Here is the question. Which of these 11 crystals that contain zinc has a band gap of 2.276 eV, within 0.090 eV? We calculate the band gap one candidate at a time, with PBE in VASP. The table below lists the formation energy for each candidate. These values come from earlier calculations.

| candidate | formation energy (eV/atom) |
|---|---|
| Zn2Cd2Se3S (Fmm2) | -0.660 |
| ScZn3 (P6_3/mmc) | -0.304 |
| ZnPb3 (P6_3/mmc) | 0.117 |
| ZnGaHgSb2 (P2/m) | 0.139 |
| HfZn2SiO6 (R3) | -2.320 |
| Zn2CdSnO4 (Pm) | -1.182 |
| Mg3ZnSn2O8 (Pm) | -2.049 |
| ZnCu4HgSi2Se8 (C2) | -0.332 |
| Mg2Zn2H5F3 (Cm) | -1.083 |
| Zn2PBr (R-3m) | -0.274 |
| MgZnSe2 (P4/mmm) | -0.809 |

Earlier results give us a hint for crystals that contain zinc. Those with a higher formation energy mostly have a smaller band gap. We let this guide the choice.

The first candidate is ZnGaHgSb2. Its band gap comes out at 0.000 eV.

The value is below the target. Next comes a crystal with a lower formation energy: Zn2CdSnO4, at -1.182 eV/atom. Its result is 0.318 eV.

We fell short. So we pick HfZn2SiO6, which has a lower formation energy of -2.320 eV/atom. The result is 3.271 eV.

A linear estimate from the last two points says the formation energy should be about -1.937 eV/atom. The closest remaining candidate is Mg3ZnSn2O8, with -2.049 eV/atom. Its result is 2.271 eV.

This meets 2.276 eV within the tolerance. So the search has found its crystal.